## Screening of crystals of four elements for a chosen volume per atom

Using SIESTA with LDA, volume per atom is calculated candidate by candidate to find which of 13 crystals of four elements reaches 15.761 Å³ within 0.700 Å³. Below, the candidates are listed with their known mean atomic mass.

```
candidate,structure,mean atomic mass (u)
HfTi2WSi4,Pm,71.30
AlGaIn3P5,R3m,59.60
Cu2PbAsP,P4mm,88.04
Co6NiPdSi8,R3,46.46
In3SbAsP,Pm,95.35
CsRbW4N12,F-43m,62.32
Ti2Nb2MoC5,R-3m,43.76
BaSrMoO4,I4mm,54.99
K2ZnPbAs2,P-6m2,83.44
GeSnBr2O2,P4mm,63.86
InAuIN,R3m,113.17
RuMoCN,P6_3mc,55.76
TaCoAgRu,Pmmm,112.21
```

Within crystals of four elements, previous results link a higher mean atomic mass mostly to a larger volume per atom. The next candidate is chosen with this in mind.

1. Starting with Co6NiPdSi8 yields 10.796 Å³.
2. A higher mean atomic mass is needed, and CsRbW4N12 (62.32 u) is calculated next, returning 16.248 Å³.

Matching the target of 15.761 Å³, this crystal is the one sought, found after two runs.